Screening crystals that contain indium for a target maximum zone-centre phonon frequency without LO shift

Calculations with r2SCAN in the unnamed code are used to identify which of 17 crystals that contain indium has a maximum zone-centre phonon frequency without LO shift of 358 cm⁻¹, within 30 cm⁻¹. The candidates are treated one at a time. The known mean atomic masses of the candidates are listed in the table below.

```
candidate     structure  mean atomic mass (u)
In2MoO6        P4_2/mnm                    47
Al2In2CoAu         R-3m                    90
InPt3        Cu3Au type                   175
GaIn2Bi3          I-4m2                   154
InAgS2           I4/mcm                    72
GaInSbP            P3m1                    84
YAl2InO6             Cm                    35
In4SbAs2P          P3m1                    95
Al3InSb4           Amm2                    85
InFe             P6/mmm                    85
Ti3InN4           Pm-3m                    39
AlIn2SbP2          P3m1                    73
InAs        zinc blende                    95
TaNbIn2O8            P2                    53
YScIn2N4           R-3m                    52
InSb          CsCl type                   118
Ga3In2N5          I-4m2                    51
```

In earlier results for crystals that contain indium, the mean atomic mass and the maximum zone-centre phonon frequency without LO shift mostly move in opposite directions: a higher mean atomic mass goes with a lower maximum zone-centre phonon frequency without LO shift. This is used to select candidates.

1. For YScIn2N4, the first candidate, the calculated maximum zone-centre phonon frequency without LO shift is 596 cm⁻¹.
2. This is too high, so a crystal with a higher mean atomic mass is taken next: Al2In2CoAu, whose mean atomic mass is 90 u. It gives 344 cm⁻¹.

This crystal is therefore the one sought, and the search ends.